Density of Ag (fcc) as a function of share of Ag replaced by Fe

This experiment determines, with PBEsol in GPAW 26.7.0, the share of Ag replaced by Fe at which Ag (fcc) has a density within 0.09 g/cm³ of 10.02 g/cm³. Calculations can be carried out at the following settings only: 0, 25, 50 and 75 %.

At 75 % the first result is 8.99 g/cm³.
Since the result at the extreme setting was already too low, the search continues on the one remaining side with 50 %, which gives 9.51 g/cm³.
A straight line through the last two runs reaches the target at about 25 %. The nearest available setting is 25 %, which gives 9.99 g/cm³.
The result agrees with the target of 10.02 g/cm³ to within the tolerance, so the search is complete after three runs.